The goal is the biaxial strain in the (001) plane at which ScAlIn2N4 (P2/m) has a band gap of 0.60 eV, to within 0.02 eV. Each run uses PBE in FLEUR. The available settings are -2, -1, 0, +1 and +2 %. No others can be computed.

The first run, at −1 %, gives 0.83 eV.

The value is too high, and one point gives no direction. A second run at +1 % gives 0.68 eV.

A straight line through the last two results points to +2.1 %. The nearest setting we can use is +2 %. It gives 0.59 eV.

The target is 0.60 eV, and this result lies within the tolerance. We stop here.